The search covers 14 elemental crystals for an elastic constant C44 of 246.00 GPa ± 9.00 GPa. Each candidate is calculated separately with rev-vdW-DF2 in VASP. Earlier calculations provide the following volumes per atom for the candidates.

| candidate | structure | volume per atom (Å³) |
|---|---|---|
| C | diamond | 5.68 |
| Ru | fcc | 13.56 |
| Sn | diamond | 36.11 |
| Mn | bcc | 10.65 |
| Ti | fcc | 16.91 |
| Ag | fcc | 17.18 |
| Ni | fcc | 10.64 |
| As | R-3m | 21.94 |
| Au | fcc | 17.51 |
| W | bcc | 15.82 |
| Ag | bcc | 17.32 |
| Be | hcp | 7.94 |
| Fe | bcc | 11.06 |
| Cu | fcc | 11.71 |

The choice is guided by earlier results for elemental crystals: where the volume per atom is larger, the elastic constant C44 is mostly lower.

Starting with Ag (fcc), the calculated elastic constant C44 is 47.43 GPa.

To raise the value, C (volume per atom 5.68 Å³, so smaller) is tried: 558.82 GPa.

From a straight line through the last two points, the target lies at a volume per atom of roughly 12.71 Å³. Ru, with 13.56 Å³, comes closest and gives 248.05 GPa.

This is close enough to 246.00 GPa. The crystal sought has been found after three runs.